Matching a required band gap among crystals that contain boron

Which of 10 crystals that contain boron has a band gap of 0.73 eV, within 0.10 eV? The band gap is calculated with PBE+D3(BJ) in GPAW for one candidate at a time. Before these calculations, the structures were relaxed with PBE.

The search can draw on the mean atomic mass of each candidate, already known and given in the table below.

| candidate | structure | mean atomic mass (u) |
|---|---|---|
| InBSbAs | P3m1 | 81 |
| Al2GaBN4 | Aem2 | 24 |
| LiBC | P6_3/mmc | 10 |
| GaBP2 | P3m1 | 36 |
| Al4GaInB2P8 | Pm | 35 |
| InBAsP | P3m1 | 58 |
| AlB7N8 | Cm | 13 |
| GaInBSb3 | Cm | 93 |
| Al2B3Sb5 | C2 | 70 |
| BAsO4 | I-4 | 25 |

Earlier results for crystals that contain boron show that those with a higher mean atomic mass mostly have a smaller band gap. This relation guides the choice among the candidates. The calculation for the first candidate, InBSbAs, yields 0.00 eV. The result is too low. The next candidate therefore has a lower mean atomic mass: Al2B3Sb5, at 70 u, which gives 0.72 eV. With this result the search is complete after two runs, and this crystal is the one sought.